# A search through crystals that contain indium for a given Young's modulus

There are 11 crystals that contain indium to choose from. We look for one with a Young's modulus of 71 GPa, within 3 GPa. The Young's modulus is calculated with PET-OMAD-S in UPET, one candidate at a time. The table below lists the formation energy of each candidate from earlier calculations.

| candidate | structure | formation energy (eV/atom) |
|---|---|---|
| AlGa2In3As6 | P31m | -0.245 |
| YSc4In2N7 | R3m | -1.387 |
| Al3Ga6InSb2P12 | C2 | -0.240 |
| KInTe2 | I4/mcm | -0.677 |
| ScInN2 | P-4m2 | -0.864 |
| In3SbAs2 | Cm | -0.139 |
| GaInBiAs | Pmm2 | -0.045 |
| InCuPd2 | P-6m2 | -0.140 |
| Al3Ga5InSb3As6 | P31m | -0.244 |
| In5Sb4P | R3m | -0.067 |
| Ga3In5Sb5P3 | Pm | -0.100 |

Earlier data on crystals that contain indium help here. In these, the Young's modulus is mostly lower where the formation energy is higher. This tells us which candidate to try.

First comes AlGa2In3As6. The calculated Young's modulus is 76 GPa. This is too high. So we pick a crystal with a higher formation energy: Al3Ga6InSb2P12, with -0.240 eV/atom. It gives 72 GPa. This crystal meets the tolerance. The search ends after two runs.